Solution sheet: volume per atom of crystals of space group P-6m2

Goal: a volume per atom of 26.729 Å³, within 0.700 Å³. Candidates: 11 crystals of space group P-6m2. Method: PBEsol in GPAW 26.7.0, one candidate per run.

The candidates and their known mean atomic mass are listed here.

```
candidate   mean atomic mass (u)
CsSn2AsBr2                   101
AgAu2Sn                      155
Ti4InGeC2                     50
Ga6AgIr                       90
K2Hg2BiSb                    135
Sc2AlBi3                     124
Mn2TeSe                       79
Sr2Ag2TeC                     88
KCdCClO3                      35
MnAlIn2O6                     41
Zr4AlCd                       84
```

The rule for crystals of space group P-6m2 is simple. A higher mean atomic mass mostly comes with a larger volume per atom. So mean atomic mass guides the search.

The first candidate is Zr4AlCd. Its volume per atom comes out as 20.572 Å³.

The value is too low. A higher mean atomic mass should help, so we try Sc2AlBi3 (124 u). It gives 26.576 Å³.

This crystal fits. The search stops here.